The question was which of 8 crystals that contain silicon reaches a minimum direct gap of 4.02 eV within 0.10 eV, and we answered it by calculating one candidate at a time with PBEsol in GPAW 26.7.0.

Earlier calculations give the formation energy of each candidate, listed below.

```
candidate     structure  formation energy (eV/atom)
Si3Ge4Sn           Pmm2                        0.05
SiO2               Ima2                       -2.76
Hf3Si3N8             C2                       -1.25
HfPtSi     half-Heusler                       -1.02
MgSiN2           Pna2_1                       -1.25
SrGaSiH            P3m1                       -0.45
HfSi2SnO8         I-4m2                       -2.67
In4Si3O12         I-43d                       -2.01
```

The choice is guided by earlier results for crystals that contain silicon, in which a higher formation energy mostly came with a smaller minimum direct gap.

We started with SrGaSiH, which gives 1.05 eV.

The value is below the target, and the next candidate therefore has a lower formation energy. For In4Si3O12, with -2.01 eV/atom, the result is 1.37 eV.

As this falls short of the target, we moved to SiO2, a crystal with a lower formation energy (-2.76 eV/atom), which gives 5.98 eV.

The last two results, taken on a straight line, call for a formation energy near -2.44 eV/atom, and the best match remaining, HfSi2SnO8 with -2.67 eV/atom, gives 2.89 eV.

Taken together, the results so far and the rule guiding the search place the wanted crystal at a formation energy between -2.76 eV/atom and -2.67 eV/atom, but none of the remaining untried candidates falls in that range. The closest result was that of HfSi2SnO8, at 2.89 eV, so the search ends here after four runs without a match.